Locating a prescribed basal-plane Drude plasma energy within crystals of two elements

Among 12 crystals of two elements, one with a basal-plane Drude plasma energy of 5.52 eV, within 0.20 eV, is wanted. Calculations with PBEsol in ABINIT treat one candidate at a time.

The table below lists the Fermi velocity of each candidate, as known from earlier calculations.

```
candidate       mean Fermi velocity (×10⁵ m/s)
LiPt (WC type)                           8.689
LiAg (WC type)                           9.810
MgB2 (P6/mmm)                            8.508
MoC (WC type)                            5.773
AlCu (R-3m)                              9.329
AlNi (R-3m)                              6.462
LiPd (WC type)                           7.455
ScB2 (P6/mmm)                            6.067
TiH2 (I4/mmm)                            2.481
NbB2 (P6/mmm)                            8.286
HfH2 (I4/mmm)                            5.004
VB2 (P6/mmm)                             5.036
```

Earlier work on crystals of two elements shows a common tendency. Those with the higher Fermi velocity mostly also have the higher basal-plane Drude plasma energy. The next candidate is chosen with this in mind.

The search starts with HfH2. The result is 4.03 eV. This is too low, so a crystal with a higher Fermi velocity comes next. It is AlNi, with a Fermi velocity of 6.462 ×10⁵ m/s, and it gives 5.44 eV. With this result the target is met within the tolerance. This crystal is the answer, and the search took two runs.